### Step by step: choosing the share of Co replaced by Ni for a wanted volume per atom in Al2Co (antifluorite)

Suppose we need the volume per atom of Al2Co (antifluorite) to be 14.895 Å³, to within 0.004 Å³. At which share of Co replaced by Ni does that happen? Calculations with EAM in LAMMPS 22 Jul 2025 can tell us. Before you choose, check which settings are available. The calculations exist only for 0, 25, 50, 75 and 100 %.

The first calculation, at 0 %, gives 14.853 Å³. At this point the search has one direction open: the first run used an end setting and its value was too low. So 25 % is next, and it gives 14.874 Å³.

Using a straight line through the two latest results, the estimate is about 50 %. The closest setting we can use is 50 %, and it yields 14.893 Å³. That is within the tolerance of the target, so the search is finished.